Which of these 13 crystals of two elements has a band gap of 1.4 eV, within 0.2 eV? The band gap is calculated for one candidate at a time with mBEEF in VASP. The structures come from an earlier relaxation with HSE06+D3.

For guidance, here is the known mean atomic mass of each candidate.

```
candidate          mean atomic mass (u)
CO2 (rutile)                      14.67
InSe (P6_3/mmc)                   96.90
GeCl3 (R-3)                       44.75
CF4 (C2/c)                        17.60
CS2 (Pnma)                        25.38
SnO (Cmce)                        67.35
GaS (R-3m)                        50.89
HfSe2 (CdI2 type)                112.14
CO2 (Pnma)                        14.67
Te2C (Pnma)                       89.07
ZrS2 (CdI2 type)                  51.78
CS2 (P4_2/mnm)                    25.38
Se2C (Pnma)                       56.65
```

Earlier results for crystals of two elements show that those with a higher mean atomic mass mostly have a smaller band gap. We use this to choose the next candidate.

The first candidate is CS2 (Pnma). Its band gap comes out at 3.6 eV.

That is above the target. A crystal with a higher mean atomic mass should help, so GaS (50.89 u) is next, giving 2.3 eV.

Drawing a straight line through the last two results, the target should lie near a mean atomic mass of 68.55 u. The closest remaining candidate is SnO (67.35 u), which gave 1.7 eV.

Since the result is too high, we turn to Te2C, which has a higher mean atomic mass (89.07 u). It gives 1.2 eV.

This is the one. No further candidates are needed.